This page follows a search among 12 crystals that contain oxygen for a longitudinal speed of sound of 5.04 km/s, within 0.20 km/s. Each candidate gets its own PET-OMAD-S calculation in UPET.

We start from the volume per atom of each candidate, which earlier calculations provide. These values appear in the table below.

| candidate | structure | volume per atom (Å³) |
|---|---|---|
| Na2LiRh3O6 | C2/m | 10.34 |
| Li7BiO6 | R3 | 9.83 |
| TiSi3O8 | Cmmm | 8.47 |
| In2O3 | R-3c | 12.78 |
| Na2HgO2 | I4/mmm | 15.44 |
| K2TaVO6 | Fm-3m | 11.68 |
| W2MoS8O | Cmmm | 25.86 |
| Li3BiO4 | Pmn2_1 | 11.93 |
| NbPbO3 | cubic perovskite | 13.23 |
| Y2AsPO8 | I-4m2 | 12.57 |
| WSb2O6 | Aea2 | 13.50 |
| RbBrO3 | R3m | 17.76 |

Among crystals that contain oxygen, a larger volume per atom mostly goes with a lower longitudinal speed of sound, according to earlier results. This guides which candidate we try.

We begin with TiSi3O8 and obtain a longitudinal speed of sound of 10.81 km/s. Since the value is too high, we try RbBrO3, which has a larger volume per atom (17.76 Å³). It gives 2.99 km/s. From the last two points, a straight line gave about 15.32 Å³ for the volume per atom at the target. Na2HgO2, with 15.44 Å³, was nearest among those left and gave 3.71 km/s. A straight line through the last two results puts the target at a volume per atom of about 11.15 Å³. Of the crystals left, K2TaVO6 comes nearest, with 11.68 Å³. It gives 7.75 km/s. Fitting a straight line to the last two results gives about 14.20 Å³ for the volume per atom. The closest candidate left is WSb2O6 (13.50 Å³), which yields 4.17 km/s. From the last two points, a straight line gave about 13.06 Å³ for the volume per atom at the target. NbPbO3, with 13.23 Å³, was nearest among those left and gave 5.38 km/s. This search finds no match. Going by the results and the rule that guides the search, the wanted volume per atom lies between 13.23 Å³ and 13.50 Å³. None of the candidates we have not yet tried fall in that window. The best result remains NbPbO3's, at 5.38 km/s.